In5As4P (I-4): finding the biaxial strain in the (001) plane that gives a target maximum zone-centre phonon frequency without LO shift

The aim was a maximum zone-centre phonon frequency without LO shift of 325.6 cm⁻¹ for In5As4P (I-4), within 0.8 cm⁻¹, by varying the biaxial strain in the (001) plane. Calculations used GFN1-xTB in tblite 0.8.0. Only -2, -1, 0, +1 and +2 % are available as settings for the runs.

The first run, at +2 %, gives 320.7 cm⁻¹. An extreme setting was tried first. It gave a value that was too low, which left settings on one side only. The second run, with +1 %, gave 323.1 cm⁻¹.

The linear estimate is 0.0 %. The nearest setting we can use is 0 %. It gives 325.5 cm⁻¹. This is within the tolerance, and the search ends.